This search uses PBEsol in VASP to find out at which biaxial strain in the (001) plane the minimum optical phonon frequency of Pd2Si (antifluorite) comes to 193 cm⁻¹, within 1 cm⁻¹. Runs can be done only at 0, +0.5, +1 and +1.5 %, and at no other settings.

We start at +1 %, which gives 184 cm⁻¹.
The result falls short of the target. To see which way to go, a second run at 0 % follows, giving 193 cm⁻¹.
That is within tolerance of the target, so the search stops here after two runs.